**Screening crystals of space group Cm by density**

Using the chgnet package with CHGNet 0.3.0, we calculate the density of 13 crystals of space group Cm, one at a time, looking for a value of 4.38 g/cm³ within 0.08 g/cm³. We already know the mean atomic mass of all the candidates. The values are listed below.

| candidate | mean atomic mass (u) |
|---|---|
| MgCdCu4O6 | 40.57 |
| ZnCoO2 | 39.08 |
| Ti3SeS2 | 47.78 |
| AlGa3O6 | 33.21 |
| Mg2CdO3 | 34.84 |
| AlB4SbAs4 | 49.17 |
| MgZrO3 | 32.71 |
| TaW3Mo2 | 154.06 |
| Al5GaN6 | 24.06 |
| Si3Ge4Sn | 61.69 |
| GaInO3 | 46.51 |
| Hf2TiMoO8 | 52.40 |
| W3MoO12 | 52.47 |

To guide the choice, we rely on earlier results for crystals of space group Cm: where the mean atomic mass is higher, the density is mostly higher as well.

The search begins with ZnCoO2, for which the result is 5.25 g/cm³. This is too high, so the next candidate should have a lower mean atomic mass: AlGa3O6, with 33.21 u. It gives 5.16 g/cm³. The result is above the target, so we move to a crystal with a lower mean atomic mass. We choose Al5GaN6 (24.06 u), which gives 3.70 g/cm³. From a straight line through the two most recent results, we need a mean atomic mass of about 28.32 u. MgZrO3, with 32.71 u, is the closest of the remaining candidates and gives 4.33 g/cm³. The target of 4.38 g/cm³ is met within the tolerance, so this is the crystal we wanted.